One at a time, 9 crystals that contain titanium are calculated with PET-MAD-S 1.6 in UPET until one has a bulk modulus of 222.69 GPa, within 4.00 GPa.

The mean nearest-neighbour distance of every candidate is already known from earlier calculations. The values are these.

\begin{tabular}{lrr}
\hline
candidate & structure & mean nearest-neighbour distance (Å) \\
\hline
Ti3TaAl2N2 & P3m1 & 2.2754 \\
Ti3WO8 & P2/m & 1.9364 \\
Ti3MoSi4 & Pm & 2.4549 \\
Zr2HfTi2N5 & Immm & 2.1992 \\
TiWSi4 & C2/m & 2.6085 \\
ZrTi2Nb2N5 & R3m & 2.1767 \\
TiSiO4 & Cmmm & 1.8172 \\
Ti2VC2N & I4mm & 2.1069 \\
HfTi5C3N3 & Cm & 2.1250 \\
\hline
\end{tabular}

Earlier results for crystals that contain titanium show that those with a larger mean nearest-neighbour distance mostly have a lower bulk modulus. This guides the choice here, though the rule is drawn from crystals that contain titanium only.

1. For TiSiO4, the first candidate, the bulk modulus is 255.35 GPa.
2. Since the value is too high, Ti3WO8 is chosen for its larger mean nearest-neighbour distance of 1.9364 Å. Its result is 222.85 GPa.

Ti3WO8 meets the target with 222.85 GPa, after two runs.